The mean nearest-neighbour distance of LiFeF4 (I4_1/amd) is to be brought to 1.8661 Å, within 0.0040 Å, by choosing the pressure. The calculations use Quantum ESPRESSO with PBE. Calculations can be done at 0, 2.5, 5 and 7.5 GPa and at no other setting.

The first value, obtained at 5 GPa, is 1.8145 Å.

It is known that pressure usually brings the atoms closer together. With the current value too low, the search continues at 0 GPa, which yields 1.8684 Å.

This agrees with 1.8661 Å to within the tolerance, and the search is complete.

Between the runs, an interpolation gives about 0.21 GPa as the setting for exactly 1.8661 Å.